Among 10 gallium-doped crystals that contain nickel, I look for a change in volume per atom of 1.54 % within 0.10 %. Each candidate is calculated in turn with SevenNet-0 in SevenNet.

For each candidate, earlier calculations provide the distance to the site's neighbours, which I list below.

```
candidate   crystal structure                      defect  mean distance to neighbours (Å)
FeNi3                  I4/mmm  Ga-doped, cell of 32 atoms                           2.5192
Al3InNi4                Im-3m  Ga-doped, cell of 32 atoms                           2.4596
Al4Ni3Pt               P4/mmm  Ga-doped, cell of 32 atoms                           2.6446
Co2NiSi6                P-3m1  Ga-doped, cell of 36 atoms                           2.3754
V6FeNi                   Pm-3  Ga-doped, cell of 32 atoms                           2.6693
Al3NiPt                  P3m1  Ga-doped, cell of 30 atoms                           2.7903
Ni2CuAuSn4               P2/m  Ga-doped, cell of 32 atoms                           2.7773
MnAl2Ni3               P4/mmm  Ga-doped, cell of 24 atoms                           2.6359
Fe4CoNi2Pt             P4/mmm  Ga-doped, cell of 32 atoms                           2.6618
FeCo2Ni                P4/mmm  Ga-doped, cell of 32 atoms                           2.5250
```

I guide the selection by a trend seen in earlier results for gallium-doped crystals that contain nickel: a larger distance to the site's neighbours mostly comes with a larger change in volume per atom. For the first candidate, Ga-doped Al4Ni3Pt, the calculation gives 3.50 %. The value lies above the target, so I select Ga-doped Al3InNi4, with a smaller distance to the site's neighbours of 2.4596 Å. I find -1.90 %. Too low. A crystal with a larger distance to the site's neighbours comes next, namely Ga-doped MnAl2Ni3 at 2.6359 Å, which gives 3.48 %. The last two results, joined by a straight line, place the target at a distance to the site's neighbours of roughly 2.5723 Å. I take Ga-doped FeCo2Ni, whose distance to the site's neighbours of 2.5250 Å is closest, and obtain 1.47 %. The value agrees with 1.54 % within the tolerance, so this crystal is the answer to the search.